Looking for the right longitudinal speed of sound among crystals that contain hafnium

The question is which of 11 crystals that contain hafnium reaches a longitudinal speed of sound of 3.4 km/s, give or take 0.1 km/s. Each candidate gets its own PET-OMAD-S+D3(BJ) calculation in UPET 0.3.1.

The table below gives the mean atomic mass for all candidates, known in advance.

```
candidate       structure  mean atomic mass (u)
HfRhAs       half-Heusler                 118.8
HfSiC2             P6_3mc                  57.6
Hf3Ge3N8              P-6                  61.8
Hf5GeN8                Pm                  76.9
ZrHf3Pb4S12            Pm                  92.0
HfSi7C8                Pm                  29.4
Hf2SiN4             I-42d                  63.0
BaHfS3               P4mm                  82.4
Hf3Si3N8              P-6                  52.3
Hf3Si3N8               C2                  52.3
ZrHfPb2S6          Pmc2_1                  87.6
```

In crystals that contain hafnium, the trend from earlier results is that the longitudinal speed of sound is mostly lower where the mean atomic mass is higher. We'll let that guide the choice.

We begin with Hf3Si3N8 (C2) and get a longitudinal speed of sound of 6.1 km/s. Since the result is above the target, we pick ZrHfPb2S6 with its higher mean atomic mass of 87.6 u. That gives 3.4 km/s. So the search stops here: this crystal is the one, found after two runs.